This section searches 8 films that contain scandium for one with a density of states near the Fermi level of 0.754 states/eV per atom to within 0.020 states/eV per atom, calculating the density of states near the Fermi level of each candidate in turn with r2SCAN in the unnamed plane-wave code. Values of the mean nearest-neighbour distance from earlier calculations are given for each candidate in the table below.

| candidate | crystal structure | film | mean nearest-neighbour distance (Å) |
|---|---|---|---|
| Sc5NiAg4(110) | P4/mmm | 4.6 Å | 2.6841 |
| ScHfCu2(110) | P4/mmm | 6.8 Å | 2.6895 |
| YScPb(100) | I4/mmm | 9.0 Å | 3.1160 |
| MgSc2N(10-10) | P6_3/mmc | 13.9 Å | 2.4158 |
| LuScS2(001) | – | 11 Å, Sc at the surface | 2.6055 |
| Sc2AlSi2(100) | P4/mbm | 16.4 Å | 2.5491 |
| ScInCu(11-20) | P6_3/mmc | 4.5 Å | 2.7262 |
| ScC(001) | rock salt | 13.9 Å | 2.3101 |

Among films that contain scandium, a larger mean nearest-neighbour distance mostly goes with a higher density of states near the Fermi level, according to earlier results. The choice of the next candidate follows this trend.

The first candidate is MgSc2N(10-10). Its density of states near the Fermi level comes out as 0.875 states/eV per atom. The value is above the target. The next candidate, ScC(001), has a smaller mean nearest-neighbour distance (2.3101 Å) and gives 0.757 states/eV per atom. This meets the target within the tolerance, and the search among the crystals ends here.